### A search over pressure for the wanted mean nearest-neighbour distance of ZrAl4C4 (P-3m1)

Here is the question. At which pressure does the mean nearest-neighbour distance of ZrAl4C4 (P-3m1) reach 1.997 Å, within 0.003 Å? We answer it with PBE calculations in the unnamed code. There are runs at 0, 4, 8, 12 and 16 GPa. Those are the only settings we can use.

First try: 0 GPa. That gives 2.050 Å. The value came out too high. What we know is that pressure usually brings the atoms closer together. So 8 GPa is the sensible next step. It gives 2.021 Å. From a straight line through the last two runs, the target sits at roughly 14.6 GPa. Running at 16 GPa, the closest option, gives 1.997 Å. The target of 1.997 Å is met. The setting is 16 GPa, with 1.997 Å.

The table below lists every run described so far. They appear in the order in which they were done.

```
pressure (GPa)	mean nearest-neighbour distance (Å)
0	2.050
8	2.021
16	1.997
```